### Selecting from crystals that contain titanium by formation energy

Among 12 crystals that contain titanium, we look for one with a formation energy of -1.33 eV/atom, within 0.10 eV/atom. The formation energy is calculated with r2SCAN in VASP 6.6.1 for one candidate after another. We start from values of mean nearest-neighbour distance that were already calculated for every candidate:

```
candidate	structure	mean nearest-neighbour distance (Å)
TiAlIrRu	P4mm	2.61
La6TiVO12	P-62m	2.12
Hf3TiAl2C2	P3m1	2.40
Ba2TiTaO6	P4/mmm	2.17
TiSnSe4	Imma	2.61
ScTiO3	cubic perovskite	2.07
BaSrTi2Te6	P-6m2	2.98
TiGe2O6	C222	1.76
Sr2TiSnO6	Fm-3m	2.13
TiGe	zinc blende	2.52
TiS2	I-42d	2.27
ZrTi3B8	P6/mmm	1.97
```

We let earlier results for crystals that contain titanium guide the choice. In those, a larger mean nearest-neighbour distance mostly came with a higher formation energy. Our first candidate, TiAlIrRu, has a formation energy of -1.01 eV/atom. Since we are above the target, we choose a crystal with a smaller mean nearest-neighbour distance. TiGe, at 2.52 Å, gives 0.35 eV/atom. For TiGe, the result went the wrong way despite the rule of thumb. Clearly the mean nearest-neighbour distance does not decide everything, and the search goes on. Since we are above the target, we choose a crystal with a smaller mean nearest-neighbour distance. La6TiVO12, at 2.12 Å, gives -3.36 eV/atom. A linear estimate from the last two results points to a mean nearest-neighbour distance of about 2.34 Å. Of those left, Hf3TiAl2C2 is nearest at 2.40 Å. It gives -0.80 eV/atom. By a straight-line estimate, we want a mean nearest-neighbour distance of about 2.34 Å. The remaining candidate closest to this is TiS2, at 2.27 Å, and it gives -1.26 eV/atom. This crystal meets the requirement, which completes the search.